From a set of 10 crystals with the half-Heusler structure, a crystal with a lattice parameter a of 5.789 Å is sought, with a tolerance of 0.030 Å. The lattice parameter a is computed for one candidate at a time using r2SCAN+rVV10 in VASP.

The table below gives the known mean atomic mass of every candidate.

| candidate | mean atomic mass (u) |
|---|---|
| RuWSi | 104 |
| TiCoSb | 76 |
| LiHgAs | 94 |
| RuMoSi | 75 |
| NbFeSb | 90 |
| TaCoSi | 89 |
| CoWSi | 90 |
| NaZnN | 34 |
| TiCoAs | 61 |
| InAuSn | 144 |

Previous calculations on crystals with the half-Heusler structure show a tendency for the lattice parameter a to be larger when the mean atomic mass is higher. This tendency informs the choice of the next candidate. The first calculation is carried out for CoWSi and yields a lattice parameter a of 5.511 Å. Being below the target, this result points to a crystal with a higher mean atomic mass. RuWSi, whose mean atomic mass is 104 u, gives 5.790 Å. This crystal meets the criterion, and no further candidates need to be examined.